The mean nearest-neighbour distance of Al2O3 (R-3c) as a function of pressure

We searched for the pressure that brought the mean nearest-neighbour distance of Al2O3 (R-3c) to 1.866 Å, to within 0.001 Å, using PET-OMat-S calculations in UPET 0.3.1. Only a fixed set of settings was available for the simulations: 0, 3, 6, 9 and 12 GPa.

A first calculation at 0 GPa yielded 1.873 Å.

The value so far was too high. Since pressure usually brings the atoms closer together, the next run used 3 GPa, which gave 1.866 Å.

This matched 1.866 Å closely enough, and the search was complete.